Our target is a longitudinal speed of sound of 4.97 km/s, with a tolerance of 0.10 km/s, somewhere among 11 crystals that contain germanium. We calculate the candidates one by one with SevenNet-0 in SevenNet 0.13.0. Earlier calculations have already provided the mean nearest-neighbour distance of these candidates. They are listed here.

| candidate | mean nearest-neighbour distance (Å) |
|---|---|
| Ni8Si3Ge5 (Pm) | 2.342 |
| ZrGeSn2O8 (Cmm2) | 1.997 |
| Si5Ge3SnC3 (Cm) | 2.052 |
| Ni2PdPtGe4 (Pm) | 2.416 |
| K2Si2Ge2O7 (P-3m1) | 1.884 |
| CsLaGe2O6 (P4/mmm) | 2.118 |
| Nb4Co7Ge6 (Im-3m) | 2.482 |
| ZrHfSiGeO8 (Pmmm) | 1.931 |
| Si2GeSn3Se12 (P1) | 2.401 |
| Ni2SiGe (Pmn2_1) | 2.341 |
| ZnAg2GeS4 (I-42m) | 2.357 |

In earlier results for crystals that contain germanium, the longitudinal speed of sound has mostly been lower where the mean nearest-neighbour distance is larger, so the mean nearest-neighbour distance serves as a guide for picking candidates.

We start with Ni2PdPtGe4, which gives 4.19 km/s. Too low, so we choose a smaller mean nearest-neighbour distance. The next candidate is Ni2SiGe (2.341 Å), which gives 5.21 km/s. A linear estimate based on the last two results points to a mean nearest-neighbour distance of about 2.359 Å. The nearest candidate still available is ZnAg2GeS4, with 2.357 Å. It gives 4.04 km/s. That is too low, so the next candidate has a smaller mean nearest-neighbour distance: Ni8Si3Ge5, with 2.342 Å. It gives 5.03 km/s. This is the crystal the search was looking for.